**Finding the pressure that gives Ga2CdS4 (I-4) the wanted Young's modulus**

The task here is to find the pressure at which Ga2CdS4 (I-4) has a Young's modulus of 62 GPa, allowing 1 GPa either way. The calculations use PBEsol in VASP 6.6.1. For this question, I am limited to 0, 1.5, 3 and 6 GPa.

A run at 0 GPa comes first, and it yields 58 GPa. At the extreme setting I started from, the result was too low. With just one direction left open, 1.5 GPa is next, and it gives 61 GPa. With this I have reached 62 GPa within the tolerance, after two runs in all.